**Target band gap of SiGe (zinc blende): scan over shear strain between [110] and [001]**

At which shear strain between [110] and [001] does the band gap of SiGe (zinc blende) come to 0.54 eV, within 0.01 eV? Runs with revPBE in Quantum ESPRESSO were made to find out. No runs were possible between or beyond the listed settings, which were 0, +1.12, +2.25 and +3.38 %.

The first run, at +3.38 %, gave 0.42 eV. After the first run at an extreme setting gave a value that was too low, the search was limited to settings on one side. The result for +1.12 % was 0.64 eV. From the last two runs, a linear estimate pointed to about +2.1 %. At +2.25 %, the nearest setting available, the result was 0.54 eV. This met the target of 0.54 eV: at +2.25 %, the value was 0.54 eV, after three runs.